Which of 8 crystals that contain iridium has a volume per atom of 14.30 Å³, within 0.05 Å³? This was determined by calculating the volume per atom of one candidate at a time in VASP 6.6.1 with optB88-vdW. For each candidate, the mean atomic mass is already available:

\begin{tabular}{lr}
\hline
candidate & mean atomic mass (u) \\
\hline
Ti2Co3PtIr2 (C2/m) & 106.5 \\
TaCo2Ir (P4/mmm) & 122.8 \\
GaIr (CsCl type) & 131.0 \\
LiAl2Ir (Heusler) & 63.3 \\
Cu2Ir (CdI2 type) & 106.4 \\
NbIr3 (Cu3Au type) & 167.4 \\
Al4CoNi2Ir (Pmmm) & 59.6 \\
Al2CuIr (P4/mmm) & 77.4 \\
\hline
\end{tabular}

Among crystals that contain iridium, mean atomic mass and volume per atom mostly rise together according to earlier results. This trend was used to pick the next candidate.

A first calculation for LiAl2Ir yields 13.78 Å³. To bring the result up, Al2CuIr was tried, having a higher mean atomic mass of 77.4 u. It gives 13.53 Å³. Contrary to the rule of thumb, Al2CuIr moved the result away from the target. Mean atomic mass alone does not decide the outcome, and the search goes on. As the result is below the target, Ti2Co3PtIr2 was chosen next for its higher mean atomic mass (106.5 u). This gives 13.31 Å³. The result for Ti2Co3PtIr2 moved away from the target, against the rule of thumb, so mean atomic mass is evidently not all that matters. The search is continued. As the result is below the target, GaIr was chosen next for its higher mean atomic mass (131.0 u). This gives 14.31 Å³. This is therefore the crystal that was being looked for, with the target of 14.30 Å³ met within tolerance.